For Mo4Se5S3 (Cm) I look for the strain along [010] under uniaxial stress that brings the uniaxial stress to 1.6 GPa, give or take 0.2 GPa, using rev-vdW-DF2 in VASP 6.6.1. Runs are possible at -1, -0.5, +0.5 and +1 % only, so I have to work with those points.

At +0.5 % the first run gives 0.9 GPa. The value so far is too low. Since more stretching needs more tensile stress, I moved to +1 %, which gives 1.7 GPa. That is within the tolerance, so I stop here after two runs. For exactly 1.6 GPa, interpolation between the runs gives a setting of about +0.938 %.